## Screening of films with (11-20) faces for surface energy

Which of 13 films with (11-20) faces has a surface energy of 1.086 J/m², to within 0.100 J/m²? To answer this, the surface energy is calculated for individual candidates in turn, using r2SCAN in the unnamed code. Values of the mean nearest-neighbour distance from earlier calculations are available for all candidates and are tabulated below.

\begin{tabular}{lrrr}
\hline
candidate & crystal structure & film & mean nearest-neighbour distance (Å) \\
\hline
CuSiAsS(11-20) & R3m & 7.5 Å & 2.212 \\
AlGaBi2(11-20) & P3m1 & 11.2 Å & 2.733 \\
ScCu2N2Cl(11-20) & P-6m2 & 4.8 Å & 1.977 \\
Al2Ga2InSb5(11-20) & R3m & 6.6 Å & 2.672 \\
AlGa2SbAs2(11-20) & P3m1 & 8.2 Å & 2.469 \\
GaIn4P5(11-20) & R3m & 4.1 Å & 2.428 \\
ZrWC2(11-20) & P-6m2 & 4.6 Å & 2.045 \\
WMoN2(11-20) & P3m1 & 4.4 Å & 1.963 \\
InCuO2(11-20) & R-3m & 5.0 Å & 1.883 \\
HfTiCN(11-20) & R3m & 7.8 Å & 2.094 \\
MgZnSe2(11-20) & R3m & 8.3 Å & 2.437 \\
TaMoCN(11-20) & P-6m2 & 7.2 Å & 2.061 \\
MgGeN2(11-20) & P3m1 & 6.4 Å & 1.843 \\
\hline
\end{tabular}

The selection relies on a trend seen in earlier results for films with (11-20) faces: those with a larger mean nearest-neighbour distance mostly have a lower surface energy.

The search begins with AlGaBi2(11-20). Its surface energy is calculated as 0.379 J/m².

The result lies below the target, so AlGa2SbAs2(11-20) is taken next because of its smaller mean nearest-neighbour distance of 2.469 Å. It gives 0.632 J/m².

Using a linear estimate from the last two results, the target corresponds to a mean nearest-neighbour distance of about 1.995 Å. ScCu2N2Cl(11-20) is closest with 1.977 Å, and its calculation yields 0.704 J/m².

With the result too low, a candidate with a smaller mean nearest-neighbour distance is selected, namely InCuO2(11-20) at 1.883 Å. It yields 1.119 J/m².

This crystal matches the target of 1.086 J/m² within the tolerance. The search ends after four runs.